It is asked which of 9 crystals of four elements has a density of 6.363 g/cm³, within 0.300 g/cm³. The density is calculated with SCAN in VASP for one candidate at a time.

The mean atomic mass of each candidate is already known and is listed in the table below.

```
candidate,structure,mean atomic mass (u)
Sr2HfRuO6,P4/mmm,55.1
ScHf5FeSb2,Amm2,137.4
La2YTaO7,Cmmm,60.0
Al2BAsP2,I-4m2,33.6
AlGaAsN,Pmm2,46.4
Sr2TiPbO6,Fm-3m,52.6
Hf2InAuO6,P4/mmm,76.5
YAl3In4N8,Cm,46.3
SrMg2AlIn,I4mm,55.6
```

For crystals of four elements, a higher mean atomic mass has mostly been found to go with a higher density in earlier results, and the choice of the next candidate is guided accordingly.

The search begins with Hf2InAuO6, and its density is found to be 9.812 g/cm³. Since the value exceeds the target, a candidate with a lower mean atomic mass is chosen, namely Al2BAsP2 (33.6 u). The calculation yields 3.101 g/cm³. A straight line through the last two results places the target at a mean atomic mass of about 54.5 u. Of the candidates left, Sr2HfRuO6 comes nearest, with 55.1 u, and it gives 7.083 g/cm³. From a straight line through the two most recent results, a mean atomic mass of about 51.2 u is expected to meet the target. The next candidate is Sr2TiPbO6, whose mean atomic mass of 52.6 u comes closest, and the result is 6.461 g/cm³. This crystal meets the target of 6.363 g/cm³ within the tolerance and is thus the one that was sought. The search required four runs.